# Protocol: finding a chosen density within a set of crystals that contain copper

This experiment searches 16 crystals that contain copper for a density of 7.5 g/cm³, allowing 0.2 g/cm³ either way. Each candidate is calculated separately with PET-OMat-S, using UPET.

The mean atomic mass of each candidate is already known and is listed below.

| candidate | structure | mean atomic mass (u) |
|---|---|---|
| In2CuAg3Sn2 | Pm | 107 |
| ZnCu2O4 | I4_1/amd | 37 |
| AlCoCu | Imma | 50 |
| Al3CoCuPt | P4mm | 66 |
| AlCoCu2 | P3m1 | 53 |
| Al2CuRh | P4/mmm | 55 |
| Nb2Cu3O8 | P-1 | 39 |
| NaLi2CuMoSe4 | P-42m | 57 |
| CuMo3 | Cu3Au type | 88 |
| TlCu4S3 | P4/mmm | 69 |
| Cu2AgSb | P-6m2 | 89 |
| Mn2CoCuGeSn | P-6m2 | 71 |
| AlCuAg | Imm2 | 66 |
| Al2Cu2SeS3 | C2 | 45 |
| Cu2PbO3 | Cmmm | 64 |
| CuIrMo2 | Pmm2 | 112 |

Among crystals that contain copper, a higher mean atomic mass has mostly gone together with a higher density in earlier results. The search uses this as a guide.

The first candidate is Cu2AgSb, with a density of 8.1 g/cm³. The value is too high. We move to a lower mean atomic mass and take CuMo3 (88 u), which gives 9.9 g/cm³. This runs against the rule of thumb: the result for CuMo3 lies further from the target. The mean atomic mass is therefore not the only thing that matters, and the search proceeds. Since the value is too high, the next crystal should have a lower mean atomic mass. The choice is Cu2PbO3, at 64 u, and it yields 7.5 g/cm³. This value satisfies the tolerance, and the search among the crystals stops with this one.